What we set out to find was the strain along [0001] under uniaxial stress that brought the minimum direct gap of Ca2TeSe (R3m) to 3.03 eV within 0.01 eV, using r2SCAN calculations in GPAW 26.7.0. Before any of this, the crystal structures had been relaxed with PBEsol. Only the settings -1.5, -0.75, 0, +0.75 and +1.5 % are admissible for the calculations.

Our first try was at 0 %, which came out at 3.12 eV. Since the result was too high and one run said nothing about the direction, the next run went at -1.5 %. It came out at 3.20 eV.

Joining the last two results with a straight line pointed to about +1.69 % for the target. The run at +1.5 %, the nearest available setting, gave 3.03 eV. That was within the tolerance, so we stopped there.